The question here is simple: which biaxial strain in the (001) plane gives SrSnO3 (I4/mcm) a minimum direct gap of 2.1 eV, to within 0.1 eV? We answer it step by step with BLYP+D3(BJ) calculations in SIESTA. The crystal structures used here had already been relaxed with HSE06, which is a different method. Only the following settings are available for the runs: -3, -1.5, 0, +1.5 and +3 %.

Starting at 0 %, we obtain 1.7 eV.

We are below the target, and we cannot tell from one result which way to go. A run at -3 % gives 2.3 eV.

The last two runs define a straight line, which crosses the target near -2.0 %. The closest setting on offer is -1.5 %. It gives 2.0 eV.

This lies within the tolerance, so the search is finished after three runs.